Target: band gap of 5.280 eV, tolerance 0.100 eV. Candidates: 8 crystals of space group P31c. Method: r2SCAN. Program: the unnamed code. Calculations are made one candidate at a time. Table: volume per atom of each candidate, taken from earlier calculations.

```
candidate,volume per atom (Å³)
Sn3N4,16.90
Ge3As4,25.06
Ge3N4,12.40
Si3As4,23.28
Ge3P4,22.05
Ge3Sb4,31.55
Si3N4,10.45
AlGa2In3As3P3,24.24
```

In earlier results for crystals of space group P31c, crystals with a larger volume per atom mostly had a smaller band gap, and this is used to direct the search. Run 1, Si3As4: 0.624 eV. To raise the result, Si3N4 is chosen, whose volume per atom is smaller (10.45 Å³). Its value is 5.339 eV. The value lies within the tolerance around the target of 5.280 eV, so this crystal is the one sought.